## How the minimum direct gap of SnSe2 (CdI2 type) depends on biaxial strain in the (0001) plane: status of the search

My target is a minimum direct gap of 0.765 eV for SnSe2 (CdI2 type), with a tolerance of 0.020 eV. I vary the biaxial strain in the (0001) plane and calculate each setting with LDA in CP2K. For this question I am limited to the settings -1.5, -1, -0.5 and 0 %, and I cannot place runs between them.

I started at 0 %, which gives 0.643 eV. First run: extreme setting, value too low. Remaining settings lie on one side. Run at -1 % gives 0.911 eV. On a linear estimate through the last two runs, the target lies at about -0.46 %. I used -0.5 %, the nearest available, and obtained 0.776 eV. With that, the target of 0.765 eV is met within the tolerance, after three runs in total.